We want to find, among 13 crystals that contain silicon, one whose minimum direct gap is 2.9 eV to within 0.1 eV. Each candidate is calculated in turn with GLLB-SC in GPAW. Structure relaxation was done separately with PBE before the calculations shown here.

For guidance, the table below gives the known mean atomic mass of each candidate.

```
candidate         mean atomic mass (u)
SiSnC2 (R3m)                        43
ZnSiP2 (I-42d)                      39
K2BaSi4 (Ima2)                      47
TiSi3O8 (Immm)                      22
SiPbO3 (R32)                        57
SiGe (R3m)                          50
MgSiAs2 (I-42d)                     51
Si2PbC3 (Imm2)                      50
HfSiGeN4 (Pm)                       48
Si3N4 (I-43d)                       20
ZrSi7C8 (P3m1)                      24
HfSi2GeO8 (Pmmm)                    36
SiSn3C4 (P-43m)                     54
```

Since earlier results for crystals that contain silicon show that those with a higher mean atomic mass mostly have a smaller minimum direct gap, we let the mean atomic mass guide which candidate comes next. The first candidate is HfSi2GeO8, and its minimum direct gap comes out as 3.9 eV. The target lies below this value. The next crystal should have a higher mean atomic mass, and SiSnC2, at 43 u, is chosen. Its result is 2.8 eV. This is the crystal we were looking for, so the search ends here, after two runs.